### Screening crystals that contain zirconium for a target volume per atom

The question is which of 11 crystals that contain zirconium has a volume per atom of 17.8 Å³, within 0.4 Å³. The volume per atom is calculated with PBE in VASP, one candidate at a time.

The mean atomic mass of each candidate, known in advance, is listed here.

```
candidate	structure	mean atomic mass (u)
ZrAl5C6	C2/m	24.8
ZrC	P6_3mc	51.6
CaZrSeC	P3m1	55.6
ZrNb2Ru2N5	Imm2	54.9
Zr3Mn2Si3	Amm2	58.5
NaLaZrHfO6	I-4	52.8
ZrTiH2	Pmmm	35.3
ZrHfGe2	Immm	103.7
ZrHfSi2O8	I-4	37.8
ZrHf3Al4N8	P-3m1	52.9
ZrCrTl	P6_3/mmc	115.9
```

Earlier results for crystals that contain zirconium show that those with a higher mean atomic mass mostly have a larger volume per atom. That is a useful guide when choosing the next candidate.

First up is ZrTiH2, with a volume per atom of 11.6 Å³. That is too low, so the next candidate should have a higher mean atomic mass: Zr3Mn2Si3, with 58.5 u. It gives 17.5 Å³. So this crystal is the one, found after two runs.